The goal is a lattice parameter a of 3.8893 Å for Co8SiGe3 (P-6m2), within 0.0020 Å, by adjusting the pressure. The runs below were done with PET-OMAD-S in UPET. Of all the settings one might want, only 0, 2.5, 5 and 7.5 GPa can actually be computed.

The first run, at 0 GPa, gives 3.9198 Å.

Here it helps to recall that pressure usually shortens the lattice parameters. The value is currently too high, so the next run uses 2.5 GPa and gives 3.9064 Å.

From a straight line through the two most recent results, the target should be at about 5.7 GPa. The run at 5 GPa, as close as possible to that, gives 3.8937 Å.

The last step went the right way but not far enough, so the next run is at 7.5 GPa, further on. It gives 3.8817 Å.

Between the neighbouring settings 5 GPa and 7.5 GPa the result passes through 3.8893 Å, but neither run lands within tolerance, so no setting qualifies. The nearest is 5 GPa, giving 3.8937 Å. A linear estimate between the two places the target near 5.9 GPa.